Using PBE in SIESTA, we calculate the ionisation energy of 8 films that contain scandium one by one until a value of 3.378 eV, within 0.100 eV, turns up. All structures used here come from a prior relaxation with PBEsol. Earlier calculations give the following values of band gap for the candidates:

```
candidate         crystal structure                    film  band gap (eV)
Sc5InN6(100)                   C2/m                   9.5 Å          0.563
ScAl2N3(10-10)                    –  8 Å, Sc at the surface          1.938
YSc2In2N5(010)                 Immm                   9.3 Å          1.422
CuScO2(11-20)              P6_3/mmc                   4.8 Å          2.118
ScZnAlO4(11-20)                 R3m                   4.8 Å          3.006
Y2Sc2InN5(110)                 I4mm                   4.7 Å          0.674
La2ScAlO6(11-20)                R-3                  11.1 Å          3.804
MgScGaO4(11-20)                 R3m                   4.9 Å          3.158
```

For films that contain scandium, earlier results show that the ionisation energy is mostly higher where the band gap is larger. We let this guide the search.

The calculation for MgScGaO4(11-20), our first candidate, gives an ionisation energy of 5.382 eV.

That result is too high, so a crystal with a smaller band gap comes next: YSc2In2N5(010), whose band gap is 1.422 eV. It gives 3.632 eV.

The value is above the target. A smaller band gap is therefore sought, and Y2Sc2InN5(110) (0.674 eV) is calculated next, giving 2.910 eV.

The search comes up empty this time. Every result so far, together with the rule we followed, points to a band gap between 0.674 eV and 1.422 eV for the wanted crystal. Yet no untried candidate has a value in that window. YSc2In2N5(010) came closest, with 3.632 eV.